### Worked example: the biaxial strain in the (010) plane at which TiSnPb2O6 (Pmm2) reaches a given density

The task is to find the biaxial strain in the (010) plane at which TiSnPb2O6 (Pmm2) has a density of 8.166 g/cm³, within 0.010 g/cm³. Each trial is a MACE-MPA-0 calculation in MACE. Runs are available at 0, +0.5, +1 and +1.5 % only, so the answer must be sought among these settings.

The first run, at 0 %, gives 8.186 g/cm³.

As the current value is too high and stretching a crystal usually lowers its density, the search moves to +0.5 %. This gives 8.133 g/cm³. Between 0 % and +0.5 % there are no further settings, and although their results straddle 8.166 g/cm³, neither is close enough. We report 0 % as the closest, at 8.186 g/cm³. Drawing a straight line between the two results, the target would be met at about +0.19 %.